The target is a density of states near the Fermi level of 0.81 states/eV per atom, with a tolerance of 0.02 states/eV per atom. We compute candidates from 10 crystals that contain cobalt one after the other, using PBE in SIESTA 5.4.2. The crystal structures stem from an earlier relaxation with PBEsol.

We start from the mean atomic mass, which is known for all candidates:

| candidate | mean atomic mass (u) |
|---|---|
| Fe2Co5Pt3 (P3m1) | 99.16 |
| FeCo (CsCl type) | 57.39 |
| Co5Ni4Pt (P3m1) | 72.45 |
| FeCoPt (Imm2) | 103.29 |
| Fe5Co2Ni2Pd (P4/mmm) | 62.09 |
| MnAl2CoPt4 (R-3m) | 118.52 |
| MnAl2Co (P4/mmm) | 41.96 |
| MnCoNi5Pt (Pmmm) | 75.30 |
| InCoNi (P3m1) | 77.48 |
| Fe2CoNi2 (I4/mmm) | 57.60 |

The choice follows a trend seen in earlier results for crystals that contain cobalt. Those with a higher mean atomic mass mostly also have a higher density of states near the Fermi level. The search opens with Co5Ni4Pt. Its density of states near the Fermi level is 1.01 states/eV per atom. Too high. Next comes Fe2CoNi2, with a lower mean atomic mass of 57.60 u. We obtain 0.98 states/eV per atom. To lower the result, we pick MnAl2Co, whose mean atomic mass is lower at 41.96 u. The calculation gives 0.45 states/eV per atom. A linear estimate from the last two results places the target near a mean atomic mass of 52.58 u. We take FeCo, the closest remaining candidate at 57.39 u, and obtain 0.67 states/eV per atom. The search ends here without a match. The results so far and the search rule place the wanted mean atomic mass between 57.39 u and 57.60 u, but none of the untried candidates falls in that range. The closest value comes from FeCo, at 0.67 states/eV per atom.